Finding the pressure that gives Sn (diamond) a wanted change in volume per atom

Question: at what pressure is the change in volume per atom of Sn (diamond) equal to −2.28 %, within 0.20 %? Method: r2SCAN calculations with VASP. The choice is limited to 0.5, 1, 1.5 and 2 GPa, the only settings at which runs can be made.

A first run at 2 GPa gives −4.12 %.

The first result, taken at an end of the range, was too low. That leaves settings on one side only, so we go on with 1 GPa, which yields −2.19 %.

This meets the target within the tolerance, and the search ends.

For exactly −2.28 %, interpolation between the runs gives about 1.047 GPa.